Which of 12 crystals of space group R3m that contain carbon has an elastic constant C11 of 300.0 GPa, within 10.0 GPa? Calculations with MACE-MPA-0 in MACE, one candidate at a time, can find out.

Previous calculations supply the formation energy for all of the candidates, collected here.

```
candidate  formation energy (eV/atom)
TiMoCN                          -0.78
TiTaVC                          -0.29
HfAlWC                          -0.37
Ta2Nb2VC5                       -0.54
Si6SnC                           0.23
TiTaNb2C3                       -0.62
MoSiC2                           0.14
CaAsCN                          -0.36
HfSi4C5                         -0.11
ZrMoCN                          -0.75
HfMoCN                          -0.82
Ge2Sn5C3                         0.52
```

Guided by earlier results for crystals of space group R3m that contain carbon, the search relies on the finding that those with a higher formation energy mostly show a lower elastic constant C11. First up is Ta2Nb2VC5, with a result of 587.6 GPa. Since the value is above the target, Si6SnC follows, its formation energy of 0.23 eV/atom being higher. It returns 107.8 GPa. Going by a straight line through the last two results, the target should sit at a formation energy of about -0.08 eV/atom. Next comes HfSi4C5 (-0.11 eV/atom), giving 336.6 GPa. Above the target, then. Next in line is MoSiC2, chosen for its higher formation energy of 0.14 eV/atom, and it gives 291.0 GPa. This is the crystal the search was looking for, found after four runs.